To find the pressure at which HfNb4N5 (Immm) has a mean nearest-neighbour distance of 2.1663 Å within 0.0020 Å, runs at several settings are calculated with PBEsol in VASP. Calculations are available only at 0, 5, 10 and 15 GPa.

At 0 GPa, the first calculation gives 2.1803 Å. The value found up to this point is too high. Pressure usually brings the atoms closer together, so the search moves to 10 GPa, where the result is 2.1605 Å. By a linear estimate from the last two runs, the target lies at about 7.1 GPa. The closest setting that can be used is 5 GPa, and it gives 2.1701 Å. Neither 5 GPa nor 10 GPa gives a result within the tolerance, even though they are neighbours and the target of 2.1663 Å lies between their results. The closer one is 5 GPa, at 2.1701 Å. A straight-line estimate puts the target at about 7.0 GPa.